Candidate search for a specified Young's modulus among crystals of space group R3m

This search looked for a crystal among 11 crystals of space group R3m whose Young's modulus was 138 GPa to within 5 GPa. Each candidate was calculated separately with SevenNet-0 in SevenNet 0.13.0.

Earlier calculations had already given volume per atom for every candidate. These values are listed below.

| candidate | volume per atom (Å³) |
|---|---|
| In7Cu4Sb | 22.23 |
| Ga2AsP | 22.19 |
| Ta2VCo6Ni3 | 11.80 |
| Cd2SeS | 28.09 |
| Al5AsP2N2 | 16.63 |
| Si5Sn3 | 25.53 |
| B2PN | 8.74 |
| MnZnS2 | 21.15 |
| ZrHfPb2O6 | 14.96 |
| MoSn3TeS7 | 24.90 |
| SiGe9 | 23.29 |

Candidates were picked using a trend seen in earlier results for crystals of space group R3m, where those with a larger volume per atom mostly showed a lower Young's modulus. For the first candidate, MoSn3TeS7, the calculated Young's modulus was 35 GPa. The result was below the target, so the next candidate had a smaller volume per atom. This was Al5AsP2N2 (16.63 Å³), which gave 89 GPa. A straight line through the last two results gave about 9.13 Å³ for the volume per atom at the target. The candidate left closest to this was B2PN, at 8.74 Å³, and it gave 211 GPa. The last two results, joined by a straight line, suggested a volume per atom of about 13.46 Å³. The next run was therefore for ZrHfPb2O6, at 14.96 Å³, and gave 135 GPa. This crystal met the tolerance, and the search ended with it. In total, four runs were made.